Our goal is a formation energy of -0.674 eV/atom, within 0.090 eV/atom, and the candidates are 12 crystals of three elements. Each is calculated separately with LDA using ABINIT. The table below lists, for each candidate, the mean nearest-neighbour distance obtained in earlier calculations.

| candidate | structure | mean nearest-neighbour distance (Å) |
|---|---|---|
| ZnAgSb | half-Heusler | 2.7195 |
| Zr2CN | R-3m | 2.2922 |
| LiBeP | P4/nmm | 2.3021 |
| NbInPt | half-Heusler | 2.6645 |
| CdGeO3 | R-3 | 1.9336 |
| HfTaC2 | P4/mmm | 2.2353 |
| Y4CuIr3 | Im-3m | 2.9119 |
| Sr3ZnO4 | Pm-3m | 2.4541 |
| MgZnSe2 | R3m | 2.4428 |
| GeSeS | P3m1 | 2.4552 |
| GaAlN2 | P-4m2 | 1.8896 |
| CaSnO3 | R3m | 2.0619 |

Since earlier results for crystals of three elements show that a larger mean nearest-neighbour distance mostly goes with a higher formation energy, the mean nearest-neighbour distance of each candidate serves as a guide in choosing which one to try. For the first candidate, CdGeO3, the formation energy is found to be -1.766 eV/atom. The result falls short of the target. We therefore choose LiBeP, with its larger mean nearest-neighbour distance of 2.3021 Å, and the calculation gives -0.624 eV/atom. This crystal is therefore the one the search was looking for.